Adjusting the biaxial strain in the (0001) plane to give Ti2NbN3 (P-3m1) a chosen volume per atom

The question here is at which biaxial strain in the (0001) plane the volume per atom of Ti2NbN3 (P-3m1) reaches 10.16 Å³, within 0.01 Å³. Calculations with PET-OMat-S in UPET answer it. Keep in mind that we can only run the calculations at 0, +0.8, +1.6 and +2.4 %, so the answer has to be one of those settings.

The first run, at +2.4 %, gives 10.30 Å³.

The current result is too high, and stretching a crystal usually gives it more volume. Putting those two together, the next setting to try was +1.6 %. It gave 10.22 Å³.

The last two points, joined by a straight line, hit the target at about +1.00 %. The nearest setting to that is +0.8 %, which comes out at 10.15 Å³.

That is close enough to 10.16 Å³, so no further runs were needed.